**Finding the biaxial strain in the (001) plane that gives Al2Ga3As5 (I-4m2) a chosen band gap**

This search looks for the biaxial strain in the (001) plane at which the band gap of Al2Ga3As5 (I-4m2) equals 0.75 eV, to within 0.02 eV. All runs are done with PBEsol in CP2K. Relaxation of the structures was done earlier, using r2SCAN. The available settings are -2, -1, 0, +1 and +2 %, and no others can be run.

The first run, at 0 %, gives 0.89 eV.
The result is too high, but a single run does not show the direction. The next run, at -2 %, gives 0.97 eV.
This went the wrong way. The search turns to the other side, at +2 %, which gives 0.60 eV.
The results at 0 % and +2 % bracket the target. The next run is at +1 %, in between, and gives 0.75 eV.
That lies within the tolerance around the target of 0.75 eV. The search stops here.